### Tuning the volume per atom of AlP (zinc blende) by strain along [001] under uniaxial stress

Target: a volume per atom of 20.331 Å³ for AlP (zinc blende), within 0.020 Å³. I vary the strain along [001] under uniaxial stress and calculate with PBEsol, using Quantum ESPRESSO. The available settings are -1.5, 0, +1.5 and +3 %, and nothing in between.

I begin with 0 % and get 20.430 Å³.

So far the result is too high. I know that stretching a crystal usually gives it more volume. That points to −1.5 %, and there I got 20.333 Å³.

This is close enough to 20.331 Å³. The search ends after two runs.